We seek the biaxial strain in the (111) plane at which CdS (zinc blende) has a volume per atom of 25.63 Å³ (tolerance 0.04 Å³). The volume per atom is calculated with PET-MAD-S 1.6, using UPET 0.3.1. The available settings are 0, +1, +2 and +3 %. Runs cannot be performed anywhere else.

We start at 0 % and obtain 25.36 Å³. So far the result is too low, and stretching a crystal usually gives it more volume. This points to +1 %, where we obtain 25.62 Å³. That is close enough to the target, so we stop here.